Finding a crystal with a set band gap among crystals of two elements

Among 11 crystals of two elements, I am looking for one with a band gap of 2.32 eV, within 0.30 eV. I calculate the band gap one candidate at a time with PBE0@PBE in GPAW. Before these calculations, the structures had been relaxed with PBEsol. The candidates are listed below with their known values of mean atomic mass.

```
candidate     structure  mean atomic mass (u)
SrCl2          fluorite                  52.8
Na2Se      antifluorite                  41.7
SnO2           P4_2/nmc                  50.2
MgF2             rutile                  20.8
SiO2               C2/c                  20.0
MgO            wurtzite                  20.2
GeS2              I-42d                  45.6
Si5Sn                Pm                  43.2
ZrO2               Pbcn                  41.1
OsAs2              Pnnm                 113.4
In2Se3             P6_1                  93.3
```

Earlier results for crystals of two elements show that those with a higher mean atomic mass mostly have a smaller band gap, and I used this to guide my choice.

The first calculation, for Na2Se, gives 3.62 eV. The value is above the target. I therefore chose SrCl2, with its higher mean atomic mass of 52.8 u, and got 7.46 eV. Against the rule of thumb, SrCl2 took the result further from the target. The mean atomic mass is clearly not the only factor, and the search goes on. Since the result is too high, I moved to OsAs2, whose mean atomic mass is higher at 113.4 u. The result is 1.84 eV. Since the result is too low, I moved to In2Se3, whose mean atomic mass is lower at 93.3 u. The result is 2.52 eV. This is the crystal I was looking for, so the search ends after four runs.